**Selection by density from crystals that contain arsenic**

The task in this entry is to find, among 14 crystals that contain arsenic, one whose density is 4.7 g/cm³ within 0.1 g/cm³. Each candidate is calculated separately with PET-MAD-S 1.6 in UPET 0.3.1. The table below gives the known mean atomic mass of all candidates.

| candidate | mean atomic mass (u) |
|---|---|
| AlB3As2N2 (Cm) | 29.7 |
| Al4InSb2As3 (Cm) | 69.1 |
| Al4As3N (Amm2) | 43.3 |
| AlGaInAs3 (I4mm) | 72.7 |
| In6As5P (Pm) | 91.2 |
| Ga6Sb3AsP2 (Pm) | 76.7 |
| Ga6In2BiAs6P (Imm2) | 83.6 |
| AlGa2InAs4 (R3m) | 72.6 |
| GaIn7As8 (Pm) | 92.1 |
| Mg6BiSbAs2 (Fmm2) | 62.6 |
| Ga4SbAsP2 (Pmm2) | 67.2 |
| Pt2AsN3 (P2_1) | 84.5 |
| AlIn4As2P3 (Cm) | 72.9 |
| Ga7As3P4 (R3) | 59.8 |

I choose candidates with the help of earlier results for crystals that contain arsenic: in these, the mean atomic mass and the density mostly rise together, so a higher mean atomic mass points to a higher density.

The first candidate is GaIn7As8, and its density comes out as 5.5 g/cm³.

Since the result lies above the target, I choose a candidate with a lower mean atomic mass. It is Ga6In2BiAs6P (83.6 u), and the result is 5.6 g/cm³.

The result for Ga6In2BiAs6P moved away from the target, against the rule of thumb, so mean atomic mass is not all that counts. I continue the search. To bring the value down I take AlIn4As2P3, whose mean atomic mass of 72.9 u is lower. It yields 4.7 g/cm³.

This is the crystal I was looking for.